The task: find the biaxial strain in the (0001) plane that gives Ti4CdSnC2 (P-6m2) a mean nearest-neighbour distance of 2.3262 Å, within 0.0020 Å. We calculate with LDA in VASP. The runs exist for -1.2, 0, +1.2 and +2.4 %, and for no other settings.

The first run, at -1.2 %, gives 2.2954 Å.

Physics points the way here: stretching a crystal usually moves its atoms apart. With the value too low, we pick +1.2 %. The result is 2.3161 Å.

The linear estimate from the last two runs is about +2.4 %. The nearest setting we can use is +2.4 %. The result is 2.3270 Å.

This is close enough. We end the search here.